At which biaxial strain in the (0001) plane does the band gap of LuGa2InO6 (R3) come to 2.674 eV, within 0.020 eV? I answered this with revPBE+D3(BJ) calculations in GPAW. The structures used here had already been relaxed with PBEsol. The available settings are -1.6, -0.8, 0, +0.8 and +1.6 %. No runs are possible between or beyond these values.

The search began at -1.6 %, with a result of 2.728 eV.

My first run used a setting at one end of the available range, and its value was already too high. That left only the settings on one side, so I ran 0 % next, which gave 2.614 eV.

A straight line through the last two runs reaches the target at about -0.84 %. The nearest setting available is -0.8 %, and it gave 2.686 eV.

Since this lies within the tolerance, no further runs were needed. The search took three runs in total.